The task is to find which of 16 crystals that contain rhodium has a density of 10.96 g/cm³, within 0.20 g/cm³. The density is computed with r2SCAN+rVV10 in the unnamed plane-wave code, one candidate at a time.

We already have the mean atomic mass for all candidates, as listed here.

| candidate | structure | mean atomic mass (u) |
|---|---|---|
| Al2RhRu | Heusler | 64 |
| AlRh | CsCl type | 65 |
| SrRhGe3 | I4mm | 82 |
| RhSi | P2_13 | 65 |
| AlRh2W | P4/mmm | 104 |
| Ti3Rh2Mo | P4/mmm | 74 |
| GaRh5P | P4/mmm | 88 |
| V3Rh5 | Amm2 | 83 |
| RhW | P4/mmm | 143 |
| TiAlCuRh | F-43m | 60 |
| Al6Ni2PtRh3 | P4mm | 65 |
| Ni2Rh7 | P-31m | 93 |
| AlCuRh2 | P4/mmm | 74 |
| Al2RhIr | Heusler | 87 |
| Al3NiRhRu | P4mm | 57 |
| MnRh2Sn | Heusler | 95 |

Earlier results for crystals that contain rhodium show that those with a higher mean atomic mass mostly have a higher density. We use this to guide the choice of the next candidate.

Starting with AlCuRh2, we obtain 9.60 g/cm³. Too low. We move to a crystal with a higher mean atomic mass, namely Al2RhIr (87 u), which gives 10.96 g/cm³. This crystal falls within the tolerance of the target, so the search ends with it.